Screening of crystals that contain lead by density

Among 12 crystals that contain lead, a crystal with a density of 4.38 g/cm³ is sought, within a tolerance of 0.10 g/cm³. Each candidate is calculated in turn, with PET-OMat-S in UPET 0.3.1.

The candidates and their known values of the mean atomic mass are listed below.

```json
[
  {"candidate": "RuPbP2 (R3m)", "mean atomic mass (u)": 93},
  {"candidate": "PbTe (NiAs type)", "mean atomic mass (u)": 167},
  {"candidate": "BaMg2Pb2 (P4/nmm)", "mean atomic mass (u)": 120},
  {"candidate": "SrTi2PbO6 (P4/mmm)", "mean atomic mass (u)": 49},
  {"candidate": "Mg3Sn2PbSe3S3 (Cm)", "mean atomic mass (u)": 71},
  {"candidate": "Pb5SeS4 (C2/m)", "mean atomic mass (u)": 124},
  {"candidate": "In2Pb (cubic Laves)", "mean atomic mass (u)": 146},
  {"candidate": "Si3Ge8Pb3 (Cm)", "mean atomic mass (u)": 92},
  {"candidate": "Mg2Sn2PbS5 (I4/mmm)", "mean atomic mass (u)": 65},
  {"candidate": "CdSnPbCl6 (P312)", "mean atomic mass (u)": 72},
  {"candidate": "Ca2SnPbO6 (I4/m)", "mean atomic mass (u)": 50},
  {"candidate": "Li18Si3Pb5 (P3m1)", "mean atomic mass (u)": 48}
]
```

Earlier results for crystals that contain lead show that those with a higher mean atomic mass mostly have a higher density. This trend guides the choice of candidates here.

1. The first calculation, for Ca2SnPbO6, yielded 6.05 g/cm³.
2. The result exceeds the target. The next candidate is therefore Li18Si3Pb5, whose mean atomic mass is lower at 48 u. Its result was 4.38 g/cm³.

This identifies the crystal in question, and no further candidates were examined.